At what pressure does the change in volume per atom of TaSbP2I2 (P-6m2) come to −4.344 % (within 0.200 %)? To find out, we ran LDA calculations in SIESTA. Only a fixed set of settings is available for runs, namely 0.5, 1, 1.5 and 2 GPa.

At 1.5 GPa, the first calculation gives −3.394 %. That is too high, and from one run we cannot tell which way to go, so the second run is at 2 GPa. It gives −4.323 %. This falls inside the tolerance, so the search is finished.